## Formation energy as a criterion for choosing among crystals of space group Cm that contain arsenic

Among 13 crystals of space group Cm that contain arsenic, one is sought whose formation energy equals -0.1592 eV/atom to within 0.0100 eV/atom. Candidates are calculated in turn with PBE, using ABINIT 10.8.3.

Known in advance for all candidates is the mean atomic mass, as listed here:

| candidate | mean atomic mass (u) |
|---|---|
| Ga5In2As7 | 79 |
| GaIn2AsP2 | 73 |
| Al2AsP | 40 |
| Ga2AsP | 61 |
| Al3Ga2Sb3As2 | 74 |
| AlGaInAs3 | 73 |
| Al8As7P | 48 |
| Al3GaB2AsP5 | 34 |
| Ga2In4Sb3As3 | 99 |
| In2AsP | 84 |
| Ga5InAs5P | 72 |
| Al4SbAsP2 | 46 |
| Ga4In4As3P5 | 70 |

Earlier results for crystals of space group Cm that contain arsenic show that those with a higher mean atomic mass mostly have a higher formation energy. This guides the choice of candidates.

The search begins with Al3GaB2AsP5. Its formation energy is calculated to be -0.3151 eV/atom. The value lies below the target. The search therefore turns to Ga4In4As3P5, whose mean atomic mass of 70 u is higher, and obtains -0.2890 eV/atom. Being too low, this result points to a crystal with a higher mean atomic mass. The choice falls on In2AsP (84 u), which yields -0.2320 eV/atom. Since the value is too low, Ga2In4Sb3As3 is calculated next, its mean atomic mass (99 u) being higher. The result is -0.1622 eV/atom. This crystal therefore meets the requirement, and the search ends.